Goal: find the share of Te replaced by S at which PbTe (rock salt) has a lattice parameter a of 5.7873 Å, give or take 0.0300 Å. Method: LDA in CP2K. The settings we could run are 0, 25, 50, 75 and 100 %. Nothing in between was computed.

Starting at 25 % gives 6.2367 Å. Above target. To see which way to go, the next run is at 50 %, with 6.1078 Å. Still short of the target in the right direction, so I continued to 75 % and got 5.9632 Å. Right direction, not far enough yet. Going on to 100 % gives 5.8069 Å. That meets the target of 5.7873 Å within the tolerance. The search is finished.